**A search for effective electron mass among crystals of space group P3m1**

Among 14 crystals of space group P3m1, which one reaches an effective electron mass of 0.327 mₑ, within 0.009 mₑ? Calculations with PBEsol in VASP 6.6.1 go through them one at a time.

Here is the minimum direct gap for each candidate, taken from earlier calculations.

| candidate | minimum direct gap (eV) |
|---|---|
| Zn6BeHgS8 | 1.215 |
| Be5CdSe6 | 1.421 |
| CsRbSnF6 | 5.435 |
| Zn3Cd2HgS6 | 0.676 |
| MgGeAsN | 0.979 |
| Y2AlInN4 | 1.142 |
| AlGa2BP4 | 0.637 |
| ZnCd2S3 | 1.144 |
| Mg2CdTe2Se | 1.088 |
| Sr2SbCl | 1.229 |
| Hf2SnPb3O9 | 2.966 |
| Mg4GeSnO8 | 2.633 |
| MgZn2Cd3S6 | 1.369 |
| Ba4AlGa3Si4H4 | 0.963 |

The choice is guided by a trend seen earlier for crystals of space group P3m1: those with a larger minimum direct gap tend to have a larger effective electron mass. The first candidate is Zn3Cd2HgS6, with an effective electron mass of 0.116 mₑ. Since the value falls short, we turn to Hf2SnPb3O9, with a larger minimum direct gap of 2.966 eV. The result is 0.347 mₑ. A linear estimate from the last two results points to a minimum direct gap of about 2.768 eV. The closest remaining candidate is Mg4GeSnO8 (2.633 eV), which gives 0.355 mₑ. The value for Mg4GeSnO8 drifted away from the target despite its minimum direct gap. So minimum direct gap is not all that matters, and the search carries on. We need to come down, so we try a smaller minimum direct gap: Be5CdSe6 at 1.421 eV, which gives 0.331 mₑ. That is a match, which ends the search after four runs.